Goal: among 13 crystals that contain lanthanum, find one with a maximum zone-centre phonon frequency without LO shift of 673.6 cm⁻¹ within 20.0 cm⁻¹. The maximum zone-centre phonon frequency without LO shift is computed with MACE-MPA-0 in MACE for one candidate after another. The candidates and their bulk moduli, taken from earlier calculations, are listed below.

```
candidate,structure,bulk modulus (GPa)
LaAl2GaO6,R3,180.8
NaLaSO,P4/nmm,60.3
La2PN,P4/mmm,85.5
La3Ti2AlO9,P4/mmm,202.0
LaCuPO,R-3m,113.3
LaYRu4As4,C2/m,125.0
LaTlSeS,R3m,36.1
Li2LaCd,Heusler,22.9
La2ScGaO6,P2_1/c,158.9
NaLaRu2O6,P4/mmm,172.2
La2SiGeO7,Cm,103.9
RbLaHf2O6,P4/mmm,170.9
La2AlRuO6,R-3,174.7
```

Among crystals that contain lanthanum, a higher bulk modulus has mostly gone with a higher maximum zone-centre phonon frequency without LO shift in earlier results, so I chose the next candidate on that basis.

1. The first candidate is LaYRu4As4, with a maximum zone-centre phonon frequency without LO shift of 253.3 cm⁻¹.
2. Below the target, so next comes La3Ti2AlO9, whose bulk modulus is higher at 202.0 GPa. It gives 659.7 cm⁻¹.

The result meets the target value 673.6 cm⁻¹, so this is the crystal I was looking for.